### Matching a wanted electron affinity within a set of films with (11-20) faces

Here we search 9 films with (11-20) faces for an electron affinity of 2.71 eV, allowing 0.06 eV. The calculations use revPBE in GPAW 26.7.0 and treat one candidate at a time. All structures had first been relaxed with PBE, and the calculations were then done on those structures.

The following table gives the band gap for each candidate, as obtained in earlier calculations.

| candidate | crystal structure | film | band gap (eV) |
|---|---|---|---|
| GaInSbAs(11-20) | R3m | 8.8 Å | 0.8 |
| GaInP2(11-20) | P3m1 | 4.0 Å | 2.0 |
| AlGaSbP(11-20) | P3m1 | 8.3 Å | 1.2 |
| NaBiSeS(11-20) | R3m | 4.1 Å | 2.2 |
| AlIn2As3(11-20) | P3m1 | 4.3 Å | 1.7 |
| NaYS2(11-20) | R-3m | 8.0 Å | 2.5 |
| InBP2(11-20) | R3m | 7.4 Å | 0.6 |
| GaInAsN(11-20) | P3m1 | 3.7 Å | 1.5 |
| KNaCl2(11-20) | R-3m | 4.3 Å | 4.5 |

For films with (11-20) faces, earlier results suggest a simple trend: the band gap and the electron affinity tend to move in opposite directions, so a larger band gap mostly means a smaller electron affinity. We let this trend guide the search. We begin with GaInSbAs(11-20), which gives 3.89 eV. That lies above the target, so we look for a larger band gap. The choice is NaYS2(11-20), whose band gap is 2.5 eV, and the result is 2.41 eV. From a linear estimate based on the last two runs, the target should lie at a band gap near 2.2 eV. The closest candidate left is NaBiSeS(11-20), with 2.2 eV. Its result is 2.67 eV. This is close enough to the target, so we have found the crystal in question.